Using PET-OMat-S in UPET 0.3.1, we calculate the elastic constant C13 of 12 crystals of three elements, one at a time, until we find one at 45.0 GPa within 4.0 GPa. The table below gives the mean nearest-neighbour distance for each candidate, taken from earlier calculations.

| candidate | mean nearest-neighbour distance (Å) |
|---|---|
| Co2NiRh (P4/mmm) | 2.51 |
| Zr5C2N3 (R-3m) | 2.31 |
| WMoN2 (I4mm) | 2.09 |
| TiZnO3 (R-3) | 1.92 |
| Ga3As2P (I-4m2) | 2.45 |
| HfNiN2 (I4_1/amd) | 2.17 |
| CaLiGa (P-6m2) | 2.94 |
| In3CoCu (P3m1) | 2.65 |
| ZrSi6C7 (I-4m2) | 1.92 |
| Si4PbC5 (I-4) | 1.93 |
| BaCaSi4 (P-3m1) | 2.67 |
| ScGa5N6 (P-4m2) | 1.99 |

When choosing among crystals of three elements, it helps that a larger mean nearest-neighbour distance has mostly gone with a lower elastic constant C13 in earlier results for such crystals. We let this guide the search.

1. The search opens with BaCaSi4, whose calculated elastic constant C13 is 29.6 GPa.
2. Too low. The next candidate should have a smaller mean nearest-neighbour distance, so we pick Co2NiRh, with 2.51 Å, and get 81.0 GPa.
3. A straight line through the last two results puts the target at a mean nearest-neighbour distance of about 2.62 Å. Of the candidates left, In3CoCu comes nearest (2.65 Å), and it gives 46.5 GPa.

This is the crystal that meets the target, found after three runs.